A search over uniaxial strain along z for a chosen volume per atom of Zr (hcp)

Calculations with PBEsol in the unnamed plane-wave code were used to determine at which uniaxial strain along z the volume per atom of Zr (hcp) came to 22.92 Å³, within 0.04 Å³. The calculations were restricted to the settings -2.5, -2, -1.5, -1, -0.5, 0, +0.5, +2, +2.5 and +3 %, and no other values were accessible.

At -2.5 %, the first run gave 21.91 Å³. The result up to this point had been too low. As stretching a crystal usually gives it more volume, -1 % lay on the side that should correct this, and it gave 22.25 Å³.

A linear estimate from the last two runs put the target at about +1.96 %, so the next run was made at the nearest available setting, +2 %. It gave 22.92 Å³. This met the target: at +2 %, the result was 22.92 Å³.